At which strain along [1-100] under uniaxial stress does the volume per atom of HfMoPb2S4 (P-6m2) reach 23.30 Å³, within 0.03 Å³? We answer this with optB88-vdW calculations in CP2K. Only the settings 0, +1.5, +3 and +4.5 % can be used.

The search begins at 0 %, which gives 23.14 Å³.

So far the value is too low. We know that stretching a crystal usually gives it more volume. The search therefore moves to +3 % and obtains 23.47 Å³.

Drawing a straight line through the last two results gives about +1.5 %. At +1.5 %, the nearest setting, the result is 23.30 Å³.

That is close enough to 23.30 Å³. No further runs are needed.